Search over pressure for a target lattice parameter a of WGeO4 (P4/mmm)

The aim is to find the pressure at which WGeO4 (P4/mmm) has a lattice parameter a of 3.399 Å to within 0.003 Å. Each run is an r2SCAN calculation in VASP 6.6.1. No settings other than 0, 3, 6 and 12 GPa can be run.

The first run, at 0 GPa, gives 3.429 Å. The search moves to 3 GPa, because the value is too high and pressure usually shortens the lattice parameters. The result there is 3.415 Å. A straight line through the two latest results crosses the target at roughly 6.4 GPa. With 6 GPa as the nearest available setting, the run gives 3.401 Å. This is within the tolerance, so the search ends after three runs.